### Finding the biaxial strain in the (10-10) plane that gives Co5CuAg6 (P3m1) the wanted mean nearest-neighbour distance

The task is to find out at which biaxial strain in the (10-10) plane the mean nearest-neighbour distance of Co5CuAg6 (P3m1) equals 2.608 Å, within 0.004 Å, using calculations with MACE-MPA-0 in MACE. For this question, the runs are limited to -3.6, -2.4, -1.2 and 0 %. Other settings cannot be computed here.

We start at 0 % and get 2.631 Å.

The value so far is too high. Since stretching a crystal usually moves its atoms apart, the next run uses −1.2 %, and it gives 2.605 Å.

We have hit the target of 2.608 Å closely enough, so no more runs are needed. In total the search took two runs.